Cu (fcc): vary share of Cu replaced by Al until the lattice parameter a is 3.91 Å (tolerance 0.02 Å). Calculated with PBEsol using VASP 6.6.1. Runs are available only at 0, 25, 75 and 100 %.

First run at 0 % gives 3.57 Å.

Result of the first run is below the target. That run already sat at the limit of the range, so the search can only move one way. 75 % gives 3.90 Å. That meets the tolerance. No further runs needed.